**Co2CuS4 (spinel) and the biaxial strain in the (001) plane needed for a target mean nearest-neighbour distance**

This search asks which biaxial strain in the (001) plane gives Co2CuS4 (spinel) a mean nearest-neighbour distance of 2.2536 Å, to within 0.0002 Å. Each step is a PET-OMat-S calculation in UPET 0.3.1. Only the settings -0.8, 0, +0.8 and +1.6 % are available for calculation.

A first calculation at +0.8 % yields 2.2542 Å. So far the result is too high, and physics points the way: stretching a crystal usually moves its atoms apart. The search therefore tries 0 % and obtains 2.2533 Å. Between 0 % and +0.8 %, which are adjacent settings, the result passes through 2.2536 Å somewhere, but neither setting lands close enough. 0 % gets nearest, at 2.2533 Å. A straight-line estimate places the crossing at about +0.27 %.